## Finding the right share of Al replaced by Zn for a target formation energy of Mg5Al3 (Amm2)

At what share of Al replaced by Zn is the formation energy of Mg5Al3 (Amm2) equal to 0.0128 eV/atom, within 0.0030 eV/atom? We settle this with SevenNet-l3i5 calculations in SevenNet. Keep in mind that the runs are limited to 0, 33.3, 66.7 and 100 %.

The first run, at 100 %, gives -0.0396 eV/atom. We started at the edge of the range and landed too low. From here the search can only go one way, so we try 66.7 %. This gives -0.0242 eV/atom. The direction was right, but we are not there yet. At 33.3 %, further on, we get -0.0043 eV/atom. From a linear estimate, the target should lie near 5 %. The closest setting available is 0 %, giving 0.0143 eV/atom. That is within the tolerance, so the search ends here after four runs.